### Searching over strain along [100] under uniaxial stress for a target mean nearest-neighbour distance in In3Sb2As (Imm2)

For In3Sb2As (Imm2), we look for the strain along [100] under uniaxial stress that gives a mean nearest-neighbour distance of 2.7269 Å (within 0.0006 Å). Calculations with PBEsol in CP2K 2026.2 will tell us. Runs are possible at -1.5, -0.75, 0, +0.75 and +1.5 %, and at no other setting.

Our starting point is 0 %. There the value is 2.7244 Å.

Physics tells us that stretching a crystal usually moves its atoms apart. The value is too low, so we step to +0.75 %. The result is 2.7270 Å.

This is close enough to the target of 2.7269 Å. We stop here.

Between the runs, interpolation places exactly 2.7269 Å near +0.721 %.